Target minimum direct gap of Sr2HfSnO6 (C2/m) and the corresponding pressure

A minimum direct gap of 4.76 eV, within 0.03 eV, was sought for Sr2HfSnO6 (C2/m) by varying the pressure. All runs were performed with PBE in FLEUR MaX-R8.1. The crystal structures had previously been relaxed with PBEsol. Calculations can be performed only at the following settings: 0, 4, 8 and 12 GPa.

The first run, at 8 GPa, gave 4.69 eV.

As the value was too low and the direction of change was not yet known, a second run was made at 12 GPa. It gave 4.85 eV.

No setting was found to meet the target. Results for 8 GPa and 12 GPa, which are adjacent among the available settings, enclose 4.76 eV, yet both lie outside the tolerance. Linear interpolation places the target near 9.7 GPa. The closest result, 4.69 eV, was obtained for 8 GPa.